At what biaxial strain in the (100) plane does the strain normal to the plane of CsHgSbSe3 (Cmc2_1) come to −0.55 %, within 0.10 %? To answer this, we carried out LDA calculations with VASP. The setting can take only the values -2, -1, +1 and +2 %, and no other values were available for the calculations.

At −1 %, the first calculation yields 0.63 %.

At this point the value is too high. It is known that a crystal that is stretched in a plane usually gets thinner across it. Following this, we chose +1 %, which gives −0.60 %.

This value is close enough to the target of −0.55 %, and no further runs are needed.

An interpolation between the runs places the exact target of −0.55 % at about +0.92 %.